## Which of the crystals of space group Pmm2 has the formation energy I was after

I wanted to find, among 9 crystals of space group Pmm2, one with a formation energy of -2.0806 eV/atom give or take 0.1000 eV/atom. Each candidate was calculated in turn with MACE-MPA-0 in MACE 0.3.16.

I collected the mean nearest-neighbour distance of the candidates from earlier calculations in this table:

```
candidate     mean nearest-neighbour distance (Å)
Si2Ge3Pb2C                                   2.26
Ba2LaInCu2O7                                 2.17
Al3GaSbAs3                                   2.51
SrCaHf2O6                                    2.13
Sr2ZrSnO6                                    2.20
TaCd2SbAs4                                   2.60
PtRu3                                        2.68
HfFeCoNi                                     2.59
MgSnS2                                       2.67
```

In earlier results for crystals of space group Pmm2, the ones with a larger mean nearest-neighbour distance mostly had a higher formation energy, which is what I used here.

For PtRu3, my first candidate, the formation energy is 0.0433 eV/atom. With the value too high, the next candidate is Si2Ge3Pb2C, with a smaller mean nearest-neighbour distance (2.26 Å). It yields 0.3478 eV/atom. That result for Si2Ge3Pb2C goes against the trend, so the mean nearest-neighbour distance alone doesn't decide it. I continued from this point. Since the value is too high, the next choice is SrCaHf2O6, whose mean nearest-neighbour distance is smaller at 2.13 Å. The result is -3.4800 eV/atom. Linearly, the last two results point to a mean nearest-neighbour distance of about 2.18 Å. The nearest remaining crystal is Ba2LaInCu2O7 with 2.17 Å. It comes out at -2.0945 eV/atom. This crystal is the one I was searching for.